**Locating the biaxial strain in the (001) plane at which MnFeNi6 (P4/mmm) reaches a target volume per atom**

Target: a volume per atom of 11.27 Å³ for MnFeNi6 (P4/mmm), within 0.02 Å³. Variable: biaxial strain in the (001) plane. Method: MEAM in LAMMPS. The available settings are limited to -1, 0, +1 and +2 %.

At +1 % the result is 11.37 Å³. Stretching a crystal usually gives it more volume. With the value too high, the next run uses -1 % and gives 11.16 Å³.

By a linear estimate the target lies at about 0.0 %. The next run is at the nearest available setting, 0 %: 11.26 Å³. This meets the target of 11.27 Å³ within tolerance, so no further runs are needed.